Which of 12 crystals that contain tin has a band gap of 3.7 eV, within 0.1 eV? The band gap is calculated with AM05 in SIESTA, one candidate at a time. Before these calculations, the structures had been relaxed with PBE. For guidance, here is the known mean atomic mass of each candidate:

```
candidate,structure,mean atomic mass (u)
Zn3SnO4,P3m1,47.36
Rb2Sn2O3,R-3m,65.19
ZnCdSn2O6,R3,51.12
InSn,C2/m,116.76
Ge3SnTe3Se,Cm,99.80
Cu9AuSn2,P3m1,83.86
ZrHf2SnO8,P-42m,57.91
LaScTiSnO6,F-43m,44.64
GeSn,zinc blende,95.67
CaSnB2O6,R-3,27.64
ZnCdSn2PbSe5,Cm,101.73
ZnCdSn3Se5,Cm,92.88
```

Among crystals that contain tin, those with a higher mean atomic mass mostly have a smaller band gap. We use this trend to choose the next candidate.

We start with GeSn, which gives 0.0 eV. The value falls short. A lower mean atomic mass should help, so CaSnB2O6 (27.64 u) is next. It gives 3.6 eV. This crystal meets the target. No further candidates are needed.